# A formation energy target and a screen of crystals that contain vanadium

Which of these 12 crystals that contain vanadium has a formation energy of -1.170 eV/atom, give or take 0.050 eV/atom? One candidate at a time, LAK calculations in VASP 6.6.1 answer that.

From earlier calculations, the mean nearest-neighbour distance of each candidate is already known:

| candidate | mean nearest-neighbour distance (Å) |
|---|---|
| TiVSi2 (Cmmm) | 2.5281 |
| HfTi4VN6 (P3m1) | 2.1449 |
| VMo3 (Immm) | 2.7282 |
| VWN2 (Pmm2) | 2.1321 |
| Li3VS4 (P-43m) | 2.2710 |
| VAlMo (I4mm) | 2.6683 |
| VMo2N3 (R32) | 2.1452 |
| VWCS (R3m) | 2.2253 |
| NbVMo2 (F-43m) | 2.7696 |
| NbVN2 (Pmm2) | 2.1564 |
| Ta2VN3 (P-6) | 2.0652 |
| VGa (P4/mmm) | 2.6654 |

To pick the next candidate, it helps that earlier results for crystals that contain vanadium show the formation energy mostly rising with the mean nearest-neighbour distance: a larger mean nearest-neighbour distance tends to mean a higher formation energy.

A first run on NbVMo2 yields -0.053 eV/atom. With the last result too high, NbVN2 follows (mean nearest-neighbour distance 2.1564 Å, which is smaller), and it gives -1.132 eV/atom. This crystal matches -1.170 eV/atom within tolerance, which ends the search.